Search among crystals of two elements for a set effective electron mass

Which of 9 crystals of two elements has an effective electron mass of 0.27 mₑ, to within 0.01 mₑ? Each candidate is calculated in turn with SCAN in VASP. Before these calculations, the structures had been relaxed using PBE. Previously calculated values of the minimum direct gap are as follows for each candidate.

\begin{tabular}{lrr}
\hline
candidate & structure & minimum direct gap (eV) \\
\hline
Bi2Te3 & Pnma & 0.7 \\
Bi2Se3 & Pnma & 1.1 \\
Si3Ge & Cm & 0.6 \\
TeSe2 & P4\_32\_12 & 1.1 \\
SiO2 & Pna2\_1 & 6.2 \\
InP & zinc blende & 0.8 \\
Bi2S3 & Pnma & 1.5 \\
SiO2 & C222\_1 & 6.0 \\
MgSe & P6\_3mc & 3.2 \\
\hline
\end{tabular}

Earlier results for crystals of two elements show that those with a larger minimum direct gap mostly have a larger effective electron mass, which guides the choice of candidate.

1. First, Bi2Te3 is calculated: 0.19 mₑ.
2. The value is below the target. The next candidate has a larger minimum direct gap: Bi2Se3, at 1.1 eV, which gives 0.27 mₑ.

This is the crystal being sought, so the search ends here.